We want to find the strain along [110] under uniaxial stress at which Si (I4_1/amd) has a volume per atom of 15.12 Å³, give or take 0.01 Å³. The runs use PBEsol in Quantum ESPRESSO 7.5. Keep in mind that calculations can be run only at -2.4, -1.2, 0, +1.2 and +2.4 %, so the answer has to be one of these settings.

A first run at +1.2 % yields 15.09 Å³.

The result so far is too low, and stretching a crystal usually gives it more volume. On that basis the search continues with +2.4 %, which returns 15.16 Å³. No setting reaches the target of 15.12 Å³ within the tolerance. The neighbouring settings +1.2 % and +2.4 % give results on either side of it, but neither is close enough. The closest is +1.2 %, with 15.09 Å³. A straight line between the two results reaches the target at about +1.7 %.